## Density of AlAs (zinc blende) as a function of share of Al replaced by Ga

The share of Al replaced by Ga at which AlAs (zinc blende) has a density of 4.3 g/cm³ (tolerance 0.1 g/cm³) is determined from a series of PBE calculations with VASP 6.6.1. Calculations are available only at 0, 25, 50, 75 and 100 %.

The search begins at 25 % with a result of 4.0 g/cm³. Too low, and with a single point the direction is undetermined. A second run at 0 % yields 3.6 g/cm³. By a linear estimate from the two latest runs, the target lies at about 44 %. The run is made at 50 %, the nearest possible setting, and gives 4.3 g/cm³. This satisfies the tolerance for the target value 4.3 g/cm³, and the search ends after three runs.

Complete list of runs, in order of execution:

| share replaced (%) | density (g/cm³) |
|---|---|
| 25 | 4.0 |
| 0 | 3.6 |
| 50 | 4.3 |